The aim was to identify, among 11 crystals of space group Pmm2 that contain nickel, a crystal whose density is 8.47 g/cm³ to within 0.10 g/cm³, with each candidate calculated in turn by PET-OMat-S in UPET. For every candidate, the mean atomic mass was available beforehand and is given below.

```
candidate	mean atomic mass (u)
In2Ni3Cu3	74.54
Fe3NiPdPt	87.95
InNi3Cu3Sn	75.03
ZrTi2NiSi4	44.75
Co2NiAg	71.11
Mn2Fe3Ni3	56.69
Co2NiCu	60.03
In4Ni6AgPd	85.48
In2NiAu4Sn	149.37
NiCu2Rh	72.17
Co2NiMo	68.13
```

The choice among the candidates is guided by earlier results for crystals of space group Pmm2 that contain nickel, in which a higher mean atomic mass mostly came with a higher density. The search starts with ZrTi2NiSi4, which yields a density of 4.92 g/cm³. With the result below the target, we turned to Fe3NiPdPt, whose mean atomic mass of 87.95 u is higher, and found 11.20 g/cm³. On a linear estimate from the two most recent results, the target corresponds to a mean atomic mass near 69.17 u. The closest remaining candidate is Co2NiMo, at 68.13 u. Its result is 9.50 g/cm³. On a linear estimate, the target should be met at a mean atomic mass near 56.12 u. Mn2Fe3Ni3, with a mean atomic mass of 56.69 u, is the nearest of the remaining crystals and gives 8.50 g/cm³. The search therefore ends with this crystal, which is the one that was sought.